Calculations with PET-OMat-S in UPET were run one candidate at a time to find which of 12 crystals of space group R-3m had an elastic constant C11 of 366 GPa, within 10 GPa.

The table below gives the volume per atom for each candidate, taken from calculations made earlier.

| candidate | volume per atom (Å³) |
|---|---|
| Cs4CrPtF12 | 21.7 |
| FeW3 | 15.2 |
| HfTi6C7 | 10.6 |
| NiMoGe4 | 16.8 |
| MnFe4Ni2 | 11.4 |
| Ni6Pt | 11.7 |
| NiRuGe4 | 16.6 |
| Ni4CuAgSn2 | 14.0 |
| Sc3InN4 | 11.9 |
| Ga2FePt4Re | 15.2 |
| ZnFe2Co4Si | 11.3 |
| Ag3Au3Sn2 | 19.9 |

The choice of the next candidate followed earlier results for crystals of space group R-3m, in which a larger volume per atom was mostly accompanied by a lower elastic constant C11.

1. The search began with Ag3Au3Sn2. Its elastic constant C11 was calculated as 93 GPa.
2. That was too low, so a crystal with a smaller volume per atom came next: Sc3InN4, whose volume per atom was 11.9 Å³. It gave 369 GPa.

That result matched 366 GPa within the tolerance, so the search stopped after two runs.